Task: find the biaxial strain in the (001) plane at which MoGe2 (I4/mmm) has a density of 8.735 g/cm³ (tolerance 0.010 g/cm³). Method: PBE, in VASP 6.6.1. Given: calculations can be carried out at -0.5, 0, +0.5 and +1 % and at no intermediate or further setting.

First result, at +0.5 %, is 8.603 g/cm³. Result so far: too low. Known relation: stretching a crystal usually lowers its density. Next setting accordingly: 0 %. Value: 8.669 g/cm³. A straight line through the last two runs reaches the target at about -0.50 %. The nearest available setting is -0.5 %, which gives 8.735 g/cm³. This is close enough to the target, and the search ends here after three runs.